For Sc3Al4GaN8 (Cm), we look for the biaxial strain in the (010) plane at which the in-plane stress comes to -5.61 GPa within 0.60 GPa. All runs use HSE06 and are done in VASP. Runs can be done at -2, -1, +1 and +2 %, but not at any setting in between or beyond.

Our starting point is +2 %, which gives 6.28 GPa. So far the value is too high. Since more stretching needs more tensile stress, the next setting to try is -1 %, which gives -2.92 GPa. A linear estimate from the last two runs points to about -1.9 %. We use -2 %, the nearest setting we can run, and obtain -5.65 GPa. This lies within the tolerance, and we stop here after three runs.